To find a crystal with a shear modulus of 23 GPa, within 4 GPa, among 12 crystals that contain germanium, we calculate the shear modulus of the candidates one by one, with PET-OMAD-S in UPET.

For each candidate the formation energy is known from earlier calculations, and the values are as follows.

```json
[
  {"candidate": "Si11Ge (C2)", "formation energy (eV/atom)": 0.0023},
  {"candidate": "Zn3Pt4Ge3 (P2/m)", "formation energy (eV/atom)": -0.4103},
  {"candidate": "GePb5C4 (R3m)", "formation energy (eV/atom)": 1.3098},
  {"candidate": "Mg3SiGe2N6 (P31m)", "formation energy (eV/atom)": -0.6535},
  {"candidate": "GeSn2Pb2 (Imm2)", "formation energy (eV/atom)": 0.1691},
  {"candidate": "TiTaSi3Ge (C2)", "formation energy (eV/atom)": -0.5675},
  {"candidate": "SiGePbC (R3m)", "formation energy (eV/atom)": 0.5956},
  {"candidate": "AuRhGe2 (Pmn2_1)", "formation energy (eV/atom)": -0.2831},
  {"candidate": "Si4GeSnPbC5 (Cm)", "formation energy (eV/atom)": 0.4878},
  {"candidate": "VW3Si7Ge (I4mm)", "formation energy (eV/atom)": -0.4149},
  {"candidate": "SiGe2Sn3 (Imm2)", "formation energy (eV/atom)": 0.0877},
  {"candidate": "NbGe2 (Cmcm)", "formation energy (eV/atom)": -0.3017}
]
```

In earlier results for crystals that contain germanium, the formation energy and the shear modulus mostly move in opposite directions: a higher formation energy tends to come with a lower shear modulus. This informs which candidate we take.

We start with Mg3SiGe2N6, which gives 78 GPa.

Too high. The next candidate, SiGe2Sn3, has a higher formation energy of 0.0877 eV/atom and gives 22 GPa.

So this is the crystal in question, and no further candidates need to be checked.